Runs with LDA in CP2K search for the thickness of a film with (100) faces that brings the minimum direct gap of Zn2CdSeS2 (I-4m2) to 1.58 eV, within 0.03 eV. Geometries were taken from r2SCAN relaxations done before these calculations. At 4, 5.9, 7.9 and 9.9 Å a run is possible, and at no other setting.

Run one: 5.9 Å, giving 1.73 eV.

Above target. A second run at 9.9 Å is needed to see the direction, and it gives 1.57 eV. That meets the target: 9.9 Å, with 1.57 eV, after two runs.